This part of the data set asks which of 11 crystals of two elements has a degree of spin polarisation near the Fermi level of 89 %, within 3 %. The degree of spin polarisation near the Fermi level is calculated for one candidate at a time with SCAN+rVV10 in VASP.

Earlier calculations give the mean nearest-neighbour distance for every candidate, as shown in the following table.

| candidate | structure | mean nearest-neighbour distance (Å) |
|---|---|---|
| FeS | rock salt | 2.4826 |
| MnCu3 | Cu3Au type | 2.5839 |
| FePt | P4/mmm | 2.6550 |
| MnAu3 | Cu3Au type | 2.8577 |
| FeO | rock salt | 2.1240 |
| NiO | CsCl type | 2.2333 |
| MoO2 | P4_2/mnm | 1.9938 |
| VO2 | P4_2/mnm | 1.9099 |
| FeSe | rock salt | 2.6010 |
| FeNi | P4/mmm | 2.4853 |
| MnO | wurtzite | 2.0558 |

Within crystals of two elements, previous results show an opposite trend between the two properties: as the mean nearest-neighbour distance increases, the degree of spin polarisation near the Fermi level mostly decreases. The next candidate is chosen with this in mind.

The search starts with FeNi, whose degree of spin polarisation near the Fermi level turns out to be 54 %. That is below the target. The next candidate therefore has a smaller mean nearest-neighbour distance: FeO, at 2.1240 Å, which gives 100 %. By a linear estimate from the last two results, the target corresponds to a mean nearest-neighbour distance near 2.2104 Å. The closest remaining candidate is NiO (2.2333 Å), which yields 100 %. The last result is too high, so a crystal with a larger mean nearest-neighbour distance is next: FeS, whose mean nearest-neighbour distance is 2.4826 Å. It gives 88 %. This crystal meets the target of 89 %, which ends the search.